This section determines the pressure at which the volume per atom of Ti (hcp) reaches 16.422 Å³, within 0.030 Å³. The answer is obtained from PBEsol calculations in VASP 6.6.1. The available runs are restricted to the settings 0, 1.5, 3 and 4.5 GPa.

Starting at 0 GPa, the calculation returns 16.629 Å³. It is known that pressure lowers the volume per atom. With the present value too high, the appropriate next setting is 3 GPa, and it gives 16.233 Å³. The last two results, joined by a straight line, reach the target at roughly 1.6 GPa. At 1.5 GPa, the nearest available setting, the result is 16.425 Å³. With this result the target of 16.422 Å³ is met within the tolerance, and the search ends.